Screening crystals that contain arsenic by elastic constant C13

The runs below search 14 crystals that contain arsenic for one with an elastic constant C13 of 113.24 GPa, within 3.00 GPa. Candidates are taken in turn, and each is calculated with SevenNet-l3i5 in SevenNet.

The following table lists the candidates together with their volume per atom, which earlier calculations had already provided.

```
candidate            volume per atom (Å³)
Al8SbAs3P4 (R3m)                   22.822
Al2GaAsN4 (P-42m)                  12.008
Sc3AgAs2Se2 (P-4m2)                28.724
Al3SbAs2 (I-4m2)                   25.994
In3AsP2 (P3m1)                     27.452
EuPd2AsP (P4mm)                    18.713
AlAsO4 (P3_221)                    14.503
InAs (wurtzite)                    29.548
AlGa4As4N (I-4m2)                  20.802
Cr6As5P (R32)                      15.695
AlGa4AsP4 (R3m)                    21.312
YAsO4 (I4_1/amd)                   13.644
AlInBiAs (R3m)                     31.915
Cu5As (R32)                        12.653
```

Earlier results for crystals that contain arsenic show that those with a larger volume per atom mostly have a lower elastic constant C13, and this guided the choice of candidates.

1. Calculating In3AsP2 first yields an elastic constant C13 of 31.66 GPa.
2. That result is too low, so the next candidate is a crystal with a smaller volume per atom: Al2GaAsN4, whose volume per atom is 12.008 Å³. It gives 121.78 GPa.
3. A linear estimate from the last two results suggests a volume per atom of about 13.472 Å³. Among the crystals not yet calculated, YAsO4 is the closest, at 13.644 Å³, and its result is 86.26 GPa.
4. According to a linear estimate based on the last two results, a volume per atom of about 12.401 Å³ should meet the target. Of the remaining candidates, Cu5As lies closest at 12.653 Å³, and the calculation returns 112.02 GPa.

With this the search ended, since this crystal meets the target of 113.24 GPa, after four runs in total.